Finding the biaxial strain in the (0001) plane at which Al2O3 (R-3c) reaches a set volume per atom

At which biaxial strain in the (0001) plane does the volume per atom of Al2O3 (R-3c) reach 8.705 Å³, within 0.020 Å³? I answer this with PET-OMat-S calculations in UPET 0.3.1. Calculations can be run at -0.75, 0, +0.75 and +1.5 %, but not at values in between or beyond these.

The run at 0 % comes first and gives 8.753 Å³. The value so far is too high. Since stretching a crystal usually gives it more volume, I moved to -0.75 %, which gave 8.655 Å³. Between the neighbouring settings -0.75 % and 0 % the result passes 8.705 Å³, but it lands within the tolerance at neither. The nearest result is 8.753 Å³, at 0 %. A straight-line estimate places the target at about -0.37 %.